**Choice of biaxial strain in the (0001) plane for a target band gap of MgCd2Te3 (P3m1)**

Runs with WC in ABINIT 10.8.3 determine at which biaxial strain in the (0001) plane the band gap of MgCd2Te3 (P3m1) comes to 1.031 eV, within 0.003 eV. The underlying structures come from a prior relaxation with PBEsol. Only the settings -1, 0, +1 and +2 % are accessible to the calculations.

A first run at +2 % gives 0.856 eV. With the value of the first run too low at the extreme setting, the search can proceed in one direction only. It continues with 0 %, giving 1.022 eV. The step was too small. Going further, to −1 %, gives 1.029 eV. The run at −1 % gives 1.029 eV and meets the target of 1.031 eV, after three runs.

All runs described above, in the order performed:

| strain (%) | band gap (eV) |
|---|---|
| 2 | 0.856 |
| 0 | 1.022 |
| −1 | 1.029 |